Search among crystals of space group P6_3/mmc for a crystal with a set mean nearest-neighbour distance

It is to be found which of 12 crystals of space group P6_3/mmc reaches a mean nearest-neighbour distance of 1.939 Å to within 0.030 Å. For this, r2SCAN calculations in the unnamed code are run on one candidate at a time. The mean atomic mass of each candidate is already known and is listed below.

```
candidate  mean atomic mass (u)
YZnSn                     91.00
TiMo2N3                   46.96
YN                        51.46
Ba3BPO3                   62.72
Mo2AlN                    58.22
ScAuO2                    68.48
GaRu3Ge2                  86.37
LiZrTa                    93.04
NbMoN2                    54.22
Nb2PC                     57.20
Ga2O3                     37.49
GaAgO2                    52.40
```

Among crystals of space group P6_3/mmc, a higher mean atomic mass has mostly been found together with a larger mean nearest-neighbour distance in earlier results. The choice of the next candidate is guided by this.

A first calculation was made for YN, giving 2.320 Å.

Since the result was too high, Ga2O3 was chosen next for its lower mean atomic mass of 37.49 u. A value of 1.942 Å was obtained.

The target is reached with Ga2O3, whose result is 1.942 Å, after two runs.